### Finding the biaxial strain in the (100) plane that gives Ta2ZnO6 (P4_2/mnm) the wanted median optical transition energy

We seek the biaxial strain in the (100) plane at which Ta2ZnO6 (P4_2/mnm) attains a median optical transition energy of 8.98 eV to within 0.01 eV, determining it through r2SCAN (shifted to the B3PW91 gap) calculations in VASP 6.6.1. Calculations are available only at 0, +0.5, +1 and +1.5 %, so the answer has to be drawn from these settings.

At 0 %, the initial calculation yields 9.06 eV.

A value that is too high at the very end of the range leaves only the settings on one side to be tried, and the search accordingly moved to +1 %, where the result was 8.98 eV. This value is within the tolerance of the target, so no further runs were needed, and the search was complete after two runs.